Which of 14 crystals that contain titanium has a c-axis thermal expansion coefficient at 300 K of 5.1 ×10⁻⁶/K, within 0.4 ×10⁻⁶/K? The c-axis thermal expansion coefficient at 300 K is calculated with PBEsol in VASP, one candidate at a time. The following table lists the bulk modulus for every candidate, taken from earlier calculations.

| candidate | structure | bulk modulus (GPa) |
|---|---|---|
| TiVC2 | P4/mmm | 294.98 |
| ZrTiN2 | R-3m | 275.43 |
| TiO | NiAs type | 250.28 |
| TiGa3 | I4/mmm | 113.76 |
| TiTaN2 | P-3m1 | 312.31 |
| TiAl | P-3m1 | 108.27 |
| TiS | WC type | 156.52 |
| TiNbN2 | P-6m2 | 303.74 |
| TiSe | WC type | 129.33 |
| TiAlCu | P3m1 | 115.10 |
| Ti2CN | P4/mmm | 285.70 |
| TiNbC2 | P-6m2 | 230.88 |
| TiSiN2 | R-3m | 288.28 |
| Ti2TaC2N | P-3m1 | 299.14 |

For crystals that contain titanium, earlier results link a higher bulk modulus to a smaller c-axis thermal expansion coefficient at 300 K in most cases. The choice of the next candidate follows this trend.

The first candidate is TiAl, with a c-axis thermal expansion coefficient at 300 K of 13.7 ×10⁻⁶/K.

Since the value lies above the target, Ti2TaC2N is chosen next for its higher bulk modulus of 299.14 GPa. It yields 6.2 ×10⁻⁶/K.

This is too high, so the next candidate has a higher bulk modulus: TiTaN2, at 312.31 GPa. It gives 1.7 ×10⁻⁶/K.

A straight line through the last two results puts the target at a bulk modulus of about 302.36 GPa. Of the crystals left, TiNbN2 comes nearest (303.74 GPa) and gives 5.2 ×10⁻⁶/K.

TiNbN2 meets the target with 5.2 ×10⁻⁶/K, after four runs.